### Finding a target electron–phonon coupling constant among crystals of space group Fm-3m

We look for an electron–phonon coupling constant of 0.36, within 0.02, among 12 crystals of space group Fm-3m. Each candidate is calculated in turn with r2SCAN in the unnamed plane-wave code. Here are the Fermi velocities of all candidates, taken from earlier calculations.

| candidate | mean Fermi velocity (×10⁵ m/s) |
|---|---|
| LaMg3 | 6.1 |
| NbMo3 | 7.1 |
| CaMg3 | 6.8 |
| Ta3W | 6.4 |
| Nb3Mo | 5.9 |
| V3W | 4.5 |
| Nb3Ru | 5.3 |
| Nb3W | 6.1 |
| TiMo3 | 5.7 |
| YMg3 | 6.8 |
| TaMo3 | 7.2 |
| SrMg3 | 5.8 |

For crystals of space group Fm-3m, earlier results suggest that Fermi velocity and electron–phonon coupling constant move in opposite directions: a higher Fermi velocity usually means a smaller electron–phonon coupling constant. This is how the candidates are chosen.

For TaMo3, the first candidate, the result is 0.30. Below the target. Next is NbMo3, with a Fermi velocity of 7.1 ×10⁵ m/s, which is lower. The calculation gives 0.36. This crystal is the one that was looked for, so the search stops here.